This page records a search among 15 crystals that contain gallium for a bulk modulus of 26.2 GPa (tolerance 6.0 GPa). Each candidate was calculated individually with PBE as implemented in VASP. The following table lists the mean nearest-neighbour distance of each candidate, taken from earlier calculations.

```
candidate    structure  mean nearest-neighbour distance (Å)
Al5Ga3Au4        P-43m                                2.624
AlGaInN3          Pmm2                                1.964
Al3Ga2InP6          Cm                                2.393
AlGaIn2Sb4         R3m                                2.740
GaMoSi          P3_212                                2.592
Al2GaAsN2         P3m1                                2.025
GaIn5P6           P31m                                2.498
Sc2AlGaN4         P2/m                                2.145
Al3GaP4          P-43m                                2.383
AlGaAsP     I2_12_12_1                                2.417
ScAl2GaO6        P-3m1                                1.920
GaInP2            P3m1                                2.446
Ga3AsP2          I-4m2                                2.408
YGa3        Cu3Au type                                3.028
Li3Ga            Fm-3m                                2.750
```

The selection is guided by earlier results for crystals that contain gallium: in these, a larger mean nearest-neighbour distance mostly goes with a lower bulk modulus. A first calculation on AlGaInN3 yields 159.1 GPa. To lower the result, a candidate with a larger mean nearest-neighbour distance is needed. AlGaIn2Sb4, at 2.740 Å, gives 40.9 GPa. The last two results define a straight line. It reaches the target at a mean nearest-neighbour distance of about 2.837 Å. Among those left, Li3Ga is closest, at 2.750 Å, and gives 26.9 GPa. This crystal meets the target within the tolerance and is the one sought.